A target effective electron mass among crystals of space group Cm

The task is to find, among 10 crystals of space group Cm, a crystal whose effective electron mass is 0.284 mₑ to within 0.050 mₑ. I run PBE calculations in the unnamed plane-wave code for one candidate after another. Earlier calculations give the minimum direct gap of each candidate, listed in the table below.

```
candidate      minimum direct gap (eV)
AlGaIn4N6                         0.36
Cd7HgSe2S6                        0.62
CaZn4CdO6                         0.88
GaAlP2                            1.59
Al2B3P2N3                         1.57
Al6SbAs3P2                        1.33
Y2TaNO8                           0.61
GaIn2P3                           0.66
Al2Ga2InAs2P3                     1.09
NaZr2HO5                          3.29
```

I choose the next candidate using a trend from earlier results: in crystals of space group Cm, a larger minimum direct gap mostly comes with a larger effective electron mass.

First I calculate Al2Ga2InAs2P3, which gives 0.094 mₑ.

To bring the value up, I go to a crystal with a larger minimum direct gap: Al6SbAs3P2 (1.33 eV). It gives 0.176 mₑ.

The linear estimate from the last two results is a minimum direct gap of about 1.65 eV. Among the remaining crystals, GaAlP2 with 1.59 eV is nearest, and its result is 0.224 mₑ.

The value falls short of the target, so I move to NaZr2HO5, whose minimum direct gap of 3.29 eV is larger. The calculation gives 1.429 mₑ.

If the results so far and the search rule are right, the wanted crystal has a minimum direct gap between 1.59 eV and 3.29 eV. I find no untried candidate in that range, so I end the search here. The closest I got was GaAlP2, at 0.224 mₑ, against a target of 0.284 mₑ.